We search 11 crystals of space group Pmmm for one with a longitudinal speed of sound of 8.446 km/s, give or take 0.200 km/s, running SevenNet-0 in SevenNet 0.13.0 for one candidate at a time.

The mean atomic mass is already known for every candidate:

```
candidate	mean atomic mass (u)
Li2MgAg	37
Zr3GeO8	40
MnNi5PdPt	81
AlCoRh	63
ZrVN2	43
Ti2SiSnO8	31
AlRhMo	75
MnFe2Ni5	58
NiAgPd4Sn2	104
ZrSiGeSnO8	37
SiGeSn2O8	39
```

Within crystals of space group Pmmm, earlier results show that a higher mean atomic mass mostly means a lower longitudinal speed of sound. The search relies on this rule for these crystals only. We start with SiGeSn2O8 and get 7.558 km/s. We need a higher value and turn to Ti2SiSnO8, with a lower mean atomic mass of 31 u. It returns 8.487 km/s. This is the crystal we want, and the search ends.